The effective electron mass of GeS (single layer) is to be brought to 0.366 mₑ, within 0.007 mₑ, by adjusting the biaxial strain in its plane. Each run is a PBE calculation in Quantum ESPRESSO. Only the settings -2.4, -1.2, 0, +1.2 and +2.4 % may be used for the runs.

The initial run is made at 0 % and gives 0.329 mₑ. This is too low, and a single run cannot show which way to move, so a second run is made at −1.2 %. It gives 0.301 mₑ. The straight line through the two most recent results meets the target at about +1.6 %. The nearest possible setting is +1.2 %, and it gives 0.366 mₑ. That result lies within the tolerance, and the search is complete.